Among 8 crystals that contain bismuth, we look for one whose effective hole mass is 0.63 mₑ, allowing 0.07 mₑ. Each candidate's effective hole mass is calculated in turn using LDA in Quantum ESPRESSO 7.5.

We begin from the band gaps obtained in earlier calculations, shown for each candidate in the table that follows.

```
candidate,band gap (eV)
K2SnBiAsS6 (P3),1.275
Ba2TaBiO6 (Fm-3m),2.551
YGaBiN3 (P3m1),0.500
Ba6Na2BiSbO12 (R-3),2.187
Li2NbBiO6 (R3),1.561
NbBiC2 (R3m),0.400
Ba3NaBiO6 (R-3c),2.065
TaPb2BiO6 (Fm-3m),0.347
```

Since earlier results for crystals that contain bismuth show that a larger band gap mostly comes with a larger effective hole mass, we choose the next candidate with this in mind.

Ba6Na2BiSbO12 is calculated first, and its effective hole mass is 2.25 mₑ. That is too high, so the next candidate should have a smaller band gap: NbBiC2, with 0.400 eV, which gives 0.63 mₑ. The search is thus finished after two runs, since this crystal is the one we set out to find.